We want to find the strain along [001] under uniaxial stress that brings the transverse strain of LaTaO4 (P2/c) to −0.343 %, within 0.030 %. The transverse strain is calculated with PBEsol, using the unnamed plane-wave code. The available settings are limited to -1, -0.5, +0.5 and +1 %, and no runs are possible between or beyond them.

Starting at −0.5 %, the calculation gives 0.178 %. So far the result is too high. It is known that a crystal that is stretched in one direction usually shrinks across it, and this points to +1 % as the next setting. That run gives −0.340 %. With this result inside the tolerance, the search for −0.343 % is complete after two runs.